**Target minimum direct gap of Ba3ZrTi2O9 (Amm2) reached through the biaxial strain in the (001) plane**

Calculations with r2SCAN in the unnamed code are used to find the biaxial strain in the (001) plane at which Ba3ZrTi2O9 (Amm2) has a minimum direct gap of 2.645 eV, to within 0.004 eV. Calculations are available for -1, 0, +1 and +2 % only.

A first run at 0 % gives 2.701 eV. With the value too high and only one run available, the direction is unknown. A second run is therefore made at +2 %, giving 2.733 eV. The direction was wrong, so the setting is changed to -1 %, on the opposite side. At -1 %, 2.647 eV is obtained. The target of 2.645 eV is met within the tolerance, and the search is stopped.